## Adjusting biaxial strain in the (111) plane to reach a chosen electronic permittivity in BP (zinc blende)

For BP (zinc blende), I searched for the biaxial strain in the (111) plane that brings the electronic permittivity to 9.367 ± 0.005. All runs used PBEsol in VASP. Only the settings -4.5, -3, -1.5 and 0 % are open to me for calculations.

Starting point: 0 %, result 9.336. I started at the end of the available range and got a value that was too low. That leaves only the settings on one side, and I continued with −1.5 %, which gave 9.339.

I continued in the same direction to −3 %, since the previous step had not gone far enough. It gave 9.370. The result lies within the tolerance of the target, so no further runs are needed. The exact target of 9.367 corresponds to roughly −2.85 %, interpolated between the runs.